# Setting the density of Zn2SeS (P3m1) through the biaxial strain in the (0001) plane

The task is to find the biaxial strain in the (0001) plane at which Zn2SeS (P3m1) has a density of 4.658 g/cm³, within 0.004 g/cm³, using Stillinger-Weber in LAMMPS 22 Jul 2025. Calculations are available only at the following settings: -0.5, 0, +0.5 and +1 %.

The first run, at 0 %, gives 4.685 g/cm³.

The result is too high, and because stretching a crystal usually lowers its density, the next setting is +0.5 %. It yields 4.657 g/cm³. The target of 4.658 g/cm³ is thus met within the tolerance, and the search stops here.